**Biaxial strain in the (001) plane as a control parameter for the volume per atom of Al4Sb3P (Pmm2)**

This section determines the biaxial strain in the (001) plane at which the volume per atom of Al4Sb3P (Pmm2) equals 27.23 Å³ to within 0.04 Å³, using PET-OMat-S calculations in UPET 0.3.1. The available runs are restricted to -1, 0, +1 and +2 %, and no intermediate settings can be computed.

At 0 %, the first calculation yields 27.55 Å³.

The current value is too high. It is known that stretching a crystal usually gives it more volume. The search therefore moves to -1 %, which yields 27.26 Å³.

The target, 27.23 Å³, is thus reached within the tolerance after two runs.